**Matching a target mean nearest-neighbour distance within crystals of space group P-3m1**

Which of 14 crystals of space group P-3m1 reaches a mean nearest-neighbour distance of 2.198 Å? A deviation of up to 0.030 Å is accepted. The candidates are calculated one after the other, using PBE in VASP. For each candidate, the mean atomic mass is already known. It is given below.

| candidate | mean atomic mass (u) |
|---|---|
| Cd2PbSe2S | 103.7 |
| Ba4Nb2O9 | 58.6 |
| MgZn2Br6 | 70.5 |
| YSc2F9 | 29.2 |
| ZrHfTaN3 | 82.1 |
| NiPd | 82.6 |
| Na3AsP2H18 | 9.3 |
| Nb4V2C3 | 56.6 |
| Nb8CN7 | 53.3 |
| Bi2O3 | 93.2 |
| GeSn2Te2Se | 107.4 |
| Eu2O3 | 70.4 |
| Sc2GaInSe6 | 74.8 |
| Hf2TiC3 | 73.5 |

Among crystals of space group P-3m1, a higher mean atomic mass mostly goes with a larger mean nearest-neighbour distance. Earlier results show this. The search uses it as a guide.

First, GeSn2Te2Se is tried. Its mean nearest-neighbour distance is 3.032 Å. Since the value is too high, Nb4V2C3 follows. Its mean atomic mass of 56.6 u is lower. The calculation gives 2.132 Å. A straight line through the last two results puts the target at a mean atomic mass of about 60.3 u. Among those left, Ba4Nb2O9 comes nearest, at 58.6 u. It gives 2.179 Å. Ba4Nb2O9 gives 2.179 Å. This is close enough to 2.198 Å. In total, three runs were made.